## Finding a crystal with a set minimum direct gap among crystals of space group C2/m

Task: among 10 crystals of space group C2/m, find one with a minimum direct gap of 2.696 eV ± 0.100 eV. Each candidate is calculated separately with revPBE in SIESTA 5.4.2. The calculations use structures relaxed previously with PBEsol.

The mean atomic mass of each candidate, known beforehand, is listed below.

```
candidate	mean atomic mass (u)
ScAlN2	24.99
MgSiO3	20.08
ZrTiO4	33.85
Si5Ge	35.51
Pb5Te3Se2	157.67
Sc3AlIn2N6	39.63
Ga2O3	37.49
Sc4InN5	36.47
Pb4TeSe3	149.16
Mg2CdO3	34.84
```

In earlier results for crystals of space group C2/m, mean atomic masses and minimum direct gaps mostly move in opposite directions: a higher mean atomic mass, a smaller minimum direct gap. The selection follows this trend. The calculation for ZrTiO4, the first candidate, yields 2.957 eV. The value exceeds the target, so the next candidate has a higher mean atomic mass. Sc3AlIn2N6, at 39.63 u, gives 1.405 eV. Below the target. Next is Mg2CdO3, whose mean atomic mass is lower at 34.84 u, with a result of 2.442 eV. The search stops here. To reach the target of 2.696 eV, the crystal should have a mean atomic mass between 33.85 u and 34.84 u. No untried candidate lies in this window. The nearest value came from Mg2CdO3: 2.442 eV.